Using r2SCAN in VASP 6.6.1, we searched for the pressure at which the lattice parameter a of K2CuPbCl6 (Fm-3m) equalled 10.183 Å within 0.007 Å. The available settings were 0, 0.5, 1 and 1.5 GPa, and no calculations were made between or beyond them.

A first run was made at 1 GPa. It gave 10.228 Å. At this stage the value was too high. It is known that pressure usually shortens the lattice parameters. The search therefore continued with 1.5 GPa, and the result was 10.184 Å. With the result inside the tolerance around the target of 10.183 Å, the search finished after two runs.